We have 12 crystals that contain zirconium and want one with a mean nearest-neighbour distance of 2.5774 Å, give or take 0.0400 Å. Each candidate gets its own PET-MAD-S 1.6 calculation in UPET.

For each candidate, the table lists the mean atomic mass, which is known beforehand.

| candidate | mean atomic mass (u) |
|---|---|
| MgZr2Hf (Pmm2) | 96.31 |
| Zr5Al2C3 (R-3m) | 54.61 |
| ZrHf (Cm) | 134.86 |
| Zr6AlSiC4 (P-6m2) | 54.20 |
| Zr2CN (P-3m1) | 52.12 |
| Zr2Nb6C3N5 (P3m1) | 52.87 |
| PbZrO3 (cubic perovskite) | 69.28 |
| ZrGaNi (P-62m) | 73.21 |
| ZrHf5N6 (P-6m2) | 88.98 |
| Zr2HfS6 (P-3m1) | 61.48 |
| ZrZn3 (P6_3/mmc) | 71.84 |
| ZrTiO4 (I4_1/amd) | 33.85 |

Among crystals that contain zirconium, a higher mean atomic mass mostly goes with a larger mean nearest-neighbour distance, according to earlier results. The search uses this to pick its next candidate. For ZrHf, the first candidate, the calculation returns 3.1536 Å. Since the value lies above the target, we choose MgZr2Hf for its lower mean atomic mass, 96.31 u. Its result is 3.1380 Å. To bring the value down, we try Zr5Al2C3, with a mean atomic mass of 54.61 u, which is lower. It returns 2.4423 Å. A linear estimate places the target at a mean atomic mass of about 62.71 u. The candidate nearest to that is Zr2HfS6, at 61.48 u, and it gives 2.5597 Å. With that, the search finds its crystal and ends.